Setting the strain along [100] under uniaxial stress to reach a chosen effective hole mass in SnPb2O3 (P2_1/m)

The aim is to find the strain along [100] under uniaxial stress that gives SnPb2O3 (P2_1/m) an effective hole mass of 1.34 mₑ, to within 0.01 mₑ. We run calculations with rev-vdW-DF2 in VASP 6.6.1 to find it. Only the following settings are possible for the runs: -3.6, -2.4, -1.2 and 0 %.

We begin with a run at -3.6 %. It gives 1.45 mₑ. The search started at one end of the range, and the result was too high. That leaves only the settings on one side. I chose -1.2 % for the next run. The result was 1.29 mₑ. Fitting a straight line to the last two runs, we expect the target at about -2.0 %. We run at -2.4 %, as close as we can get. The result is 1.34 mₑ. That is close enough to the target of 1.34 mₑ. The search stops here.

Table of all runs, in the order they were carried out:

```json
[
  {"strain (%)": -3.6, "hole mass (mₑ)": 1.45},
  {"strain (%)": -1.2, "hole mass (mₑ)": 1.29},
  {"strain (%)": -2.4, "hole mass (mₑ)": 1.34}
]
```